Wanted is the biaxial strain in the (001) plane at which the volume per atom of Na2ZnBr4 (Pnma) comes to 29.20 Å³, give or take 0.04 Å³. The answer comes from calculations with PBEsol in GPAW. The available settings are limited to -2.25, -1.5, -0.75 and 0 %.

At -1.5 %, the first calculation gives 28.91 Å³. So far the value is too low. It is known that stretching a crystal usually gives it more volume. This points to -0.75 % as the next setting. The result is 29.18 Å³. The result is close enough to the target. No further runs are needed.